# A target minimum direct gap among crystals that contain carbon

The task is to pick, from 12 crystals that contain carbon, one with a minimum direct gap of 2.854 eV, allowing 0.100 eV either way. The minimum direct gap of each candidate is calculated with revPBE in SIESTA 5.4.2, one at a time. Keep in mind that a different method, PBE, was used to relax the crystal structures before these calculations were done. We do not need to calculate the mean atomic mass, because it is already known for all candidates, and the table lists it.

| candidate | structure | mean atomic mass (u) |
|---|---|---|
| SiC | P3m1 | 20 |
| MgHgC2O6 | R-3 | 34 |
| Si7GeC8 | P3m1 | 23 |
| SiC | zinc blende | 20 |
| Ge2CO6 | C222 | 28 |
| ZnHgC2O6 | R-3 | 39 |
| Si7SnC8 | P3m1 | 26 |
| Si2CO6 | C222 | 18 |
| CdHgC2O6 | R-3 | 43 |
| Sn2CO6 | C222 | 38 |
| SnC | P3m1 | 65 |
| Si7GeC8 | R3m | 23 |

Among crystals that contain carbon, earlier results show that the minimum direct gap is mostly smaller when the mean atomic mass is higher. This guided which candidate we tried.

First we calculate CdHgC2O6, which gives 2.683 eV. This is too low, so we next take a crystal with a lower mean atomic mass: ZnHgC2O6, whose mean atomic mass is 39 u. It gives 2.868 eV. That matches the target of 2.854 eV, and so this crystal is the one sought. The search took two runs in total.